**Screening crystals that contain oxygen for a specified band gap**

Target: a band gap of 2.79 eV ± 0.10 eV. Candidates: 13 crystals that contain oxygen. Method: LDA+U, SIESTA, one candidate per run. No relaxation was performed at this stage. The structures had already been relaxed with PBEsol. Below is the known mean atomic mass of every candidate.

```
candidate   structure  mean atomic mass (u)
V2AuSbO7           C2                  48.4
Sr2ZrTiO6        Pmm2                  41.0
ZrGeO4           P2/c                  38.0
BaSn2PbO6        I4mm                  67.8
BaSr2Zr3O9      P-3m1                  48.7
B2AsPO8           I-4                  21.3
MgTiO3            R-3                  24.0
Ni3P2O8        P2_1/c                  28.2
Si2SnO6          C222                  30.1
BaMnO3         P6_3cm                  48.1
HfTi2Pb3O9       Pmm2                  69.3
Li2TaSbO6         R-3                  41.3
Sr2ZrTiO6        Amm2                  41.0
```

The choice is guided by earlier results for crystals that contain oxygen: in most of them, a higher mean atomic mass is accompanied by a smaller band gap.

The first candidate is Ni3P2O8, and its band gap comes out at 3.20 eV. Since the value lies above the target, ZrGeO4 is chosen for its higher mean atomic mass of 38.0 u. Its result is 3.19 eV. This is too high, so a crystal with a higher mean atomic mass is taken next: Li2TaSbO6, with 41.3 u. It gives 2.84 eV. This crystal is therefore the one sought, and no further candidates are examined.